### Finding the biaxial strain in the (0001) plane that gives VMoS4 (P-6m2) a wanted volume per atom

We want the volume per atom of VMoS4 (P-6m2) to be 17.728 Å³, within 0.040 Å³, and vary the biaxial strain in the (0001) plane to get there. The calculations use rev-vdW-DF2 in VASP. Possible runs are restricted to the settings 0, +1, +2 and +3 %.

Starting at +2 %, the value comes out as 18.010 Å³. So far the result is too high. From physics we know that stretching a crystal usually gives it more volume. Following that, the next run is at +1 %, which gives 17.723 Å³. That is close enough to the target 17.728 Å³, and the search ends after two runs. Between the runs, an interpolation puts the exact value of 17.728 Å³ at about +1.02 %.